**Selecting from films that contain aluminium by band gap**

Exercise: search 10 films that contain aluminium for a band gap of 1.266 eV. The tolerance is 0.050 eV. We calculate one candidate at a time with PBEsol in Quantum ESPRESSO 7.5. For each candidate, the mean nearest-neighbour distance is known from earlier work. We list them here.

| candidate | crystal structure | film | mean nearest-neighbour distance (Å) |
|---|---|---|---|
| Al5Ga2In3N10(11-20) | – | 8 Å, Ga at the surface | 1.902 |
| Ti2NbAl3(10-10) | P-3m1 | 11.7 Å | 2.650 |
| Al3Cu2AgO6(100) | C2/m | 12.9 Å | 1.845 |
| CaAlInO4(11-20) | R3m | 8.5 Å | 1.970 |
| Zr2AlN(10-10) | P6_3/mmc | 8.4 Å | 2.354 |
| AlGa3As2P2(010) | Cm | 7.9 Å | 2.363 |
| AlGa3In2N6(10-10) | P31m | 14.8 Å | 1.936 |
| Al2Ru(100) | I4/mmm | 15.6 Å | 2.565 |
| Al2CoCu(110) | P4/mmm | 8.0 Å | 2.430 |
| Al2In3N5(110) | – | 8 Å, Al at the surface | 2.111 |

Earlier results for films that contain aluminium show a trend. Those with a larger mean nearest-neighbour distance mostly have a smaller band gap. We use this to guide the choice.

A first calculation for Ti2NbAl3(10-10) yields a band gap of 0.000 eV.

The result falls short of the target. The next candidate should have a smaller mean nearest-neighbour distance. We take Al2In3N5(110), whose mean nearest-neighbour distance is 2.111 Å, and obtain 0.000 eV.

We are below the target. We therefore move to a smaller mean nearest-neighbour distance. The candidate Al5Ga2In3N10(11-20) has 1.902 Å and gives 1.292 eV.

We are done. The answer is Al5Ga2In3N10(11-20), with 1.292 eV. In total we made three runs.